The volume per atom of C (P6_3/mmc) as a function of biaxial strain in the (0001) plane

In this example, runs with PBE in VASP are made at different settings of biaxial strain in the (0001) plane until the volume per atom of C (P6_3/mmc) lies within 0.020 Å³ of 5.640 Å³. The setting can take only the values -2, -1, 0, +1 and +2 %, and each run uses one of these.

The search starts at 0 %. The result there is 5.712 Å³. The current value is too high, and stretching a crystal usually gives it more volume. Accordingly, -1 % is chosen next. It gives 5.600 Å³. No setting meets the target. The target of 5.640 Å³ lies between the results for -1 % and 0 %, which are neighbouring settings, but neither result is within the tolerance. The closest is -1 %, with 5.600 Å³. A straight line between the two results reaches 5.640 Å³ at about -0.6 %.